For HfSn2SeS5 (single layer), we look for the share of S replaced by Te that brings the mean nearest-neighbour distance to 2.6235 Å, allowing a tolerance of 0.0100 Å. Each run is a calculation with PET-OMat-S in UPET 0.3.1. We should keep in mind that runs can only be made at the following settings: 0, 20, 60, 80 and 100 %.

We begin at 0 % and obtain 2.5917 Å.

The first run used a setting at one end of the available range, and its value came out too low. Only settings on one side remain, so the next run uses 20 %. It gives 2.6178 Å.

The result is close enough to the target of 2.6235 Å, and no further runs are needed.